Looking for the biaxial strain in the (0001) plane that gives Cu4Pt (R-3m) a density of 11.914 g/cm³ (within 0.010 g/cm³). Using WC in SIESTA 5.4.2. Settings are limited to 0, +0.5, +1 and +1.5 %. Other values cannot be run.

First calculation at 0 % gives 12.090 g/cm³.

So far the value is too high. We know that stretching a crystal usually lowers its density. That points to +0.5 %, which gives 12.016 g/cm³.

From a straight line through the last two results: about +1.19 %. Nearest setting, +1 %, gives 11.945 g/cm³.

Good direction. Not enough. Tried +1.5 %: 11.874 g/cm³.

There is no setting that works. +1 % gives a result on one side of 11.914 g/cm³, +1.5 % on the other. Both are outside the tolerance. We keep +1 %, with 11.945 g/cm³, as the closest. Between the two, a straight line reaches the target at about +1.22 %.